The task: find the pressure that gives ScS (rock salt) a shear modulus of 63.69 GPa, within 0.50 GPa. We use PBEsol in Quantum ESPRESSO. Only the settings 0, 2.5, 5 and 7.5 GPa are available for a run, and the search stays within them.

At 0 GPa, the first calculation yields 60.21 GPa. The search starts at the end of the available range, but the value there is too low. As a result, every remaining candidate lies on one side, and 5 GPa comes next. It yields 66.95 GPa. A straight line through the last two runs reaches the target at about 2.6 GPa. The nearest available setting is 2.5 GPa, and it gives 63.67 GPa. That is close enough to the target of 63.69 GPa, and the search ends here.